### What biaxial strain in the (001) plane gives Zr2CrMo5N8 (P2/m) the mean nearest-neighbour distance we want?

We want the biaxial strain in the (001) plane at which Zr2CrMo5N8 (P2/m) has a mean nearest-neighbour distance of 2.1627 Å, to within 0.0020 Å, and we find it with PET-OMat-S calculations in UPET 0.3.1. The choice is limited to the settings that can actually be calculated, namely 0, +1.2, +2.4 and +3.6 %.

The search opens at +2.4 %, with a result of 2.1774 Å. Physics gives a clear hint here, since stretching a crystal usually moves its atoms apart. As the value so far is too high, the next step is 0 %, which yields 2.1588 Å. The target lies between the results at 0 % and +2.4 %, so the next run is at +1.2 %, in between. It gives 2.1680 Å. Neither 0 % nor +1.2 % works. These neighbouring settings give results on either side of the target of 2.1627 Å, but both fall outside the tolerance. The best we can do is 0 %, which gives 2.1588 Å, while a straight line between the two results crosses the target at about +0.5 %.